Runs in the unnamed code with r2SCAN are used to find the biaxial strain in the (001) plane at which the birefringence of AlN (rock salt) comes to 0.074, to within 0.004. The choice is restricted to -3.6, -2.4, -1.2 and 0 %.

The search begins at 0 %, which gives 0.000.

The first run used the setting at one end of the range, and its value was too low. Only settings on one side remain, so −1.2 % is next. It gives 0.023.

The last two runs, joined by a straight line, point to about −3.9 %. The run is made at −3.6 %, the nearest setting, and gives 0.072.

The result is within the tolerance. The search is complete after three runs.